## Selection from crystals that contain cadmium by linear thermal expansion coefficient at 300 K

Among 14 crystals that contain cadmium, one with a linear thermal expansion coefficient at 300 K of 19.6 ×10⁻⁶/K to within 0.7 ×10⁻⁶/K was sought. Candidates were calculated one at a time with PET-OMAD-S in UPET 0.3.1.

Listed below is the formation energy for each candidate, as known from earlier calculations.

| candidate | structure | formation energy (eV/atom) |
|---|---|---|
| CdAs2 | I4_122 | -0.0413 |
| Zn2CdSe3 | I-4m2 | -0.6267 |
| Cd2TeS | R3m | -0.4579 |
| Cd4Te3S | Cm | -0.4136 |
| LiCd | Fd-3m | -0.2771 |
| SrCd2Si2 | I4/mmm | -0.2719 |
| BaSrCd4As4 | C2/m | -0.6204 |
| CdPb3Te4 | R-3m | -0.3431 |
| CdSe | wurtzite | -0.5653 |
| Cd2SeS | P3m1 | -0.5925 |
| CdSe | NiAs type | -0.4362 |
| Mg3CdTe4 | Cm | -0.7130 |
| Zn3CdSe4 | P-43m | -0.6351 |
| SrCd2Ge2 | I4/mmm | -0.3447 |

Among crystals that contain cadmium, a higher formation energy has mostly gone with a larger linear thermal expansion coefficient at 300 K in earlier results, and the choice of candidates follows this trend.

1. First in line is Cd2SeS, yielding 4.6 ×10⁻⁶/K.
2. Since the value falls short, a candidate with a higher formation energy comes next. That is SrCd2Si2 (-0.2719 eV/atom), which gives 22.6 ×10⁻⁶/K.
3. The linear estimate based on the last two results is a formation energy of about -0.3253 eV/atom. Of the candidates not yet calculated, CdPb3Te4 (-0.3431 eV/atom) lies nearest and yields 22.3 ×10⁻⁶/K.
4. The value lies above the target. The search therefore moves to CdSe (NiAs type), whose formation energy of -0.4362 eV/atom is lower, and obtains 19.3 ×10⁻⁶/K.

Hence this crystal is the one being looked for, and no further candidates need to be examined.